# Which of the films that contain scandium has the wanted ionisation energy

The task: among 13 films that contain scandium, find a crystal with an ionisation energy of 4.79 eV, within 0.10 eV. VASP with PBE calculates one candidate after another. A relaxation with PBEsol precedes these calculations and supplies the structures.

The following table collects the band gap of the candidates, as earlier calculations give it.

```
candidate            crystal structure                     film  band gap (eV)
ScInN2(010)                     Pna2_1                   10.6 Å           1.66
ScIn2N3(110)                         –  11 Å, Sc at the surface           0.63
ScInO3(11-20)                      R3c                   10.8 Å           2.17
Sc2SnO5(001)                         –   10 Å, O at the surface           3.32
ScAlIn2N4(110)                       –   9 Å, Al at the surface           0.22
Sc2Al5Ga3N10(11-20)                  –   8 Å, Sc at the surface           2.28
YScN2(110)                      P4/mmm                    4.7 Å           0.35
Li2ScInO4(100)                   I-4m2                   10.6 Å           2.63
Sc2Si2O7(110)                     C2/m                   15.2 Å           4.12
Sc2O3(0001)                      P-3m1                   11.1 Å           3.91
CaScTlN2(11-20)                    R3m                    5.1 Å           1.14
ScIn3N4(10-10)                       –  12 Å, Sc at the surface           0.73
Sc2TeSeO(11-20)                    R3m                    5.5 Å           1.36
```

Earlier results for films that contain scandium show that those with a larger band gap mostly have a higher ionisation energy, and this guides the choice of the next candidate. The search starts with CaScTlN2(11-20), whose ionisation energy comes out as 3.67 eV. The result lies below the target. We therefore turn to Sc2Al5Ga3N10(11-20), whose band gap of 2.28 eV is larger, and obtain 4.33 eV. From a straight line through the last two results, the target corresponds to a band gap of about 3.07 eV. Of the crystals left, Sc2SnO5(001) (3.32 eV) fits best and returns 5.36 eV. A linear estimate from the last two results points to a band gap near 2.74 eV. The closest remaining candidate is Li2ScInO4(100) (2.63 eV), which yields 5.26 eV. The search ends here without a match. The results so far, together with the rule that guides the search, place the wanted crystal at a band gap between 2.28 eV and 2.63 eV, but none of the untried candidates falls in that range. The closest result is that of Sc2Al5Ga3N10(11-20), at 4.33 eV.